### Finding the share of Cd replaced by Hg that gives CdTe (zinc blende) a chosen transverse speed of sound

For CdTe (zinc blende), the share of Cd replaced by Hg is sought at which the transverse speed of sound comes to 1.278 km/s (within 0.020 km/s). The runs use PET-OMAD-S in UPET. The accessible settings are limited to 0, 25, 50, 75 and 100 %.

At 0 % the first run gives 1.533 km/s. Since the first run sat at one end of the range and came out too high, only the settings on the opposite side are left. 25 % is next and gives 1.404 km/s. A linear estimate from the last two runs gives about 49 %. The next run uses the nearest setting, 50 %, and gives 1.277 km/s. That is within the tolerance. The search stops here, after three runs.